**Which thickness of a film with (010) faces gives the wanted mean nearest-neighbour distance for NiCu2Pt (Cm)**

Target: a mean nearest-neighbour distance of 2.4632 Å for NiCu2Pt (Cm), within 0.0010 Å. I vary the thickness of a film with (010) faces and calculate with PBEsol, using the unnamed code. Runs are possible at 4, 5.3, 6.6 and 7.9 Å only.

At 7.9 Å the result is 2.4697 Å.
Since the first run sat at an extreme setting and gave too high a value, only one direction is left to search. The next run used 5.3 Å. It gave 2.4483 Å.
The target lies between the results at 5.3 Å and 7.9 Å, so I try 6.6 Å. It gives 2.4630 Å.
This result is within the tolerance, so no further runs are needed.

The runs described above, in the order they were made:

| thickness (Å) | mean nearest-neighbour distance (Å) |
|---|---|
| 7.9 | 2.4697 |
| 5.3 | 2.4483 |
| 6.6 | 2.4630 |